## Finding the biaxial strain in the (0001) plane that gives Ge3N4 (P6_3/m) a target band gap

The aim of this search is to find the biaxial strain in the (0001) plane at which the band gap of Ge3N4 (P6_3/m) reaches 1.799 eV, within 0.010 eV. Each run is a PBEsol calculation in Quantum ESPRESSO. Before these calculations, the structures had been relaxed with a different method, PBE. No run can be made at settings other than -1.5, -1, -0.5 and 0 %.

A first run is made at -1.5 %. It gives 1.948 eV. The first run used the setting at one end of the available range, and its result was too high. Only settings on one side of it remain, so the next run uses -0.5 %, which gives 1.797 eV.

The search is complete after two runs, because this value is within the tolerance. An interpolation between the runs puts the point of exactly 1.799 eV at about -0.513 %.